The minimum direct gap of AlB5N6 (P-62m) should come to 3.044 eV, within 0.020 eV. The question is which biaxial strain in the (0001) plane achieves this, and PBE+D3(BJ) calculations in GPAW settle it. The calculations could be run only at 0, +1.5, +3 and +4.5 %.

A first run at 0 % returns 3.362 eV.

Starting at one end of the range gave a value above the target. The search can now only go in one direction. It continues with +1.5 %. The result there is 3.241 eV.

The last two runs define a straight line. It hits the target at roughly +3.9 %. At +4.5 %, the nearest setting, the value is 3.001 eV.

The target lies between the results at +1.5 % and +4.5 %. So the next run is at +3 %, between the two. It gives 3.121 eV.

The search stops here with no setting that fits. Neighbouring settings +3 % and +4.5 % give results on either side of 3.044 eV. Neither is within the tolerance. Setting +4.5 % comes closest, with 3.001 eV. Linear interpolation puts the target at around +4.0 %.